Which biaxial strain in the (0001) plane puts the volume per atom of AlGaIn2O6 (R3) at 11.273 Å³, within 0.020 Å³? Calculations with SevenNet-0 in SevenNet 0.13.0 settle it. Runs are only available at 0, +0.8, +1.6 and +2.4 %.

The first run, at 0 %, gives 11.062 Å³.
So far the result is too low. Because stretching a crystal usually gives it more volume, the setting moves to +0.8 %, which gives 11.169 Å³.
A linear estimate from the last two runs points to about +1.58 %, so I ran the nearest setting, +1.6 %: 11.274 Å³.
That is within the tolerance, so the search stops here.

All runs, in the order they were made:

| strain (%) | volume per atom (Å³) |
|---|---|
| 0 | 11.062 |
| 0.8 | 11.169 |
| 1.6 | 11.274 |